Calculations with r2SCAN in GPAW 26.7.0 were run to find the biaxial strain in the (100) plane that brought the volume per atom of Ni3PdSi3Ge (Pm) to 13.203 Å³ within 0.020 Å³. Runs were restricted to -1, 0, +1 and +2 %.

At 0 %, the initial run yielded 13.042 Å³. It was known that stretching a crystal usually gives it more volume. As the current value was too low, the search moved to +2 %, which gave 13.347 Å³. By linear estimate from the two latest runs, the target lay near +1.1 %. The next run used +1 % and gave 13.197 Å³. The search ended at +1 %, where 13.197 Å³ met the target. It required three runs in all.

The runs described above are listed below in the order in which they were carried out.

```
strain (%)	volume per atom (Å³)
0	13.042
2	13.347
1	13.197
```